This search concerns Zn2GaSi (Heusler) and its lattice parameter a. The target is 6.1579 Å, with a tolerance of 0.0100 Å. The setting to vary is the pressure, and the runs use MACE-MPA-0 in MACE 0.3.16. The available settings are limited to 0, 4, 8 and 12 GPa.

A first calculation at 0 GPa yields 6.4564 Å. The last value was too high. It is known that pressure usually shortens the lattice parameters. We therefore try 4 GPa. With this setting the result is 6.3316 Å. The last two runs define a straight line. That line meets the target at about 9.6 GPa. The next run is at the nearest available setting, 8 GPa, and gives 6.2324 Å. Drawing a straight line through the last two results gives about 11.0 GPa for the target. The nearest setting available is 12 GPa. It yields 6.1584 Å. This meets the target. At 12 GPa, the value is 6.1584 Å.